The question was at which share of Ta replaced by Cr the lattice parameter c of Ta2O5 (Pmmn) would reach 3.913 Å, within 0.002 Å, and we answered it with r2SCAN calculations in the unnamed plane-wave code. Only the settings 0, 6.25, 12.5 and 25 % are admissible for the calculations.

Our first try was at 6.25 %, which came out at 3.878 Å.
That was too low, and from one run we could not tell which way to move, so we ran a second one at 12.5 %. It gave 3.884 Å.
The last change helped but fell short, so the next run went further, at 25 %, and gave 3.914 Å.
So we had hit the target within the tolerance and stopped.
Interpolated between the runs, the exact value of 3.913 Å sat at about 24.58 %.